# A search among crystals of space group R3m for a chosen minimum direct gap

We search 10 crystals of space group R3m for a crystal whose minimum direct gap is 1.167 eV to within 0.060 eV. Each candidate is calculated separately with optB86b-vdW, using VASP. The crystal structures used here had been relaxed beforehand with r2SCAN. The following table lists the candidates together with their known mean atomic mass.

```
candidate,mean atomic mass (u)
ZnHgS2,82.5
YSc2AlN4,32.7
Zn4CdSe2S3,62.8
GaAlN2,31.2
AlGa3P4,45.0
Al3In2As3P2,59.7
Al2In3As5,77.3
Lu2YAlN4,65.2
Ti2Pt2SiGe,97.8
Si7Ge,33.7
```

Among crystals of space group R3m, a higher mean atomic mass has mostly gone with a smaller minimum direct gap in earlier results. This guides which candidate to try next.

1. We start with YSc2AlN4, which gives 1.327 eV.
2. The value is too high. Si7Ge, whose mean atomic mass is higher at 33.7 u, comes next and gives 1.324 eV.
3. Since the result is above the target, the next candidate should have a higher mean atomic mass. We choose AlGa3P4 (45.0 u), which gives 1.723 eV.
4. AlGa3P4 does not follow the rule of thumb, since its result lies further from the target. So the mean atomic mass is not all that counts, and the search continues. Since the result is above the target, the next candidate should have a higher mean atomic mass. We choose Zn4CdSe2S3 (62.8 u), which gives 1.240 eV.
5. We next take Lu2YAlN4, whose mean atomic mass of 65.2 u is closest to the linear estimate of 65.5 u from the last two results. It gives 1.139 eV.

With this result inside the tolerance, the search stops here, after five runs.